Matching a target volume per atom among crystals that contain germanium

Which of 11 crystals that contain germanium has a volume per atom of 22.603 Å³, within 0.500 Å³? The volume per atom is calculated with PET-OMAD-S in UPET, one candidate at a time. The table below gives the known mean atomic mass of each candidate.

```
candidate             mean atomic mass (u)
Si5GeN8 (Pm)                          23.2
ZrTi2VSi2Ge2 (Pmmm)                   54.9
Ge3Sn5C2 (I-4m2)                      83.5
ZrTiGe2 (Pmmn)                        71.1
SiGe7 (P-43m)                         67.1
Ge2TeSe (Pm)                          88.0
GeTe (NiAs type)                     100.1
Ni2SiGe3 (Pn-3m)                      60.6
Ti2TaNbSi2Ge2 (Pmm2)                  71.4
Si4GeC3 (P-4m2)                       27.6
HfGeSn2N4 (Cm)                        68.1
```

For crystals that contain germanium, earlier results suggest that mean atomic mass and volume per atom rise together: a higher mean atomic mass usually means a larger volume per atom. This is how the candidates are chosen. First calculated: ZrTiGe2, giving 17.209 Å³. The result is too low. We move to a crystal with a higher mean atomic mass, GeTe (100.1 u), which gives 26.155 Å³. A straight line through the last two results puts the target at a mean atomic mass of about 88.6 u. Of the crystals left, Ge2TeSe comes nearest, at 88.0 u, and gives 24.655 Å³. A linear estimate through the last two points gives a mean atomic mass of about 71.4 u. The remaining crystal closest to that is Ti2TaNbSi2Ge2, at 71.4 u. It comes out at 15.444 Å³. Through the last two results a straight line suggests a mean atomic mass near 84.3 u. Ge3Sn5C2, at 83.5 u, is the nearest of the remaining candidates and gives 22.764 Å³. This crystal is the one that was looked for, so the search stops here.